**Finding a crystal with a set minimum direct gap among crystals of space group P-43m**

I search 10 crystals of space group P-43m for a minimum direct gap of 1.46 eV ± 0.10 eV, calculating one candidate after another with r2SCAN in the unnamed code.

Earlier calculations give the mean nearest-neighbour distance of each candidate:

| candidate | mean nearest-neighbour distance (Å) |
|---|---|
| NbCu3Se4 | 2.448 |
| Y4P2Te3 | 2.903 |
| Na3VTe4 | 2.735 |
| Zn3BeS4 | 2.213 |
| Y4Sb2Se3 | 2.888 |
| NbAu3Se4 | 2.539 |
| Sc3GaN4 | 2.037 |
| ScIn3N4 | 2.125 |
| Lu3YNi4Sb4 | 2.699 |
| Hf3SnO8 | 2.057 |

For crystals of space group P-43m, earlier results show mean nearest-neighbour distance and minimum direct gap mostly moving in opposite directions: a larger mean nearest-neighbour distance usually means a smaller minimum direct gap. I pick candidates accordingly.

I start with Y4P2Te3, which gives 0.36 eV.

The result is below the target. Next is Na3VTe4, whose mean nearest-neighbour distance is smaller at 2.735 Å. It gives 1.40 eV.

This crystal meets the target, which ends the search after two runs.